### Tuning the band gap of MoTeSe (R3m) by biaxial strain in the (0001) plane

Calculations with LDA in CP2K were used to determine the biaxial strain in the (0001) plane for which MoTeSe (R3m) reaches a band gap of 0.52 eV, within 0.01 eV. The available runs are restricted to -2.4, -1.2, 0, +1.2 and +2.4 %, and intermediate settings were not computed.

We started at 0 %, which gives 0.57 eV. This is too high, and since one run does not show which way to go, we made a second run at +1.2 %, which gives 0.52 eV. This is within the tolerance, which ends the search after two runs.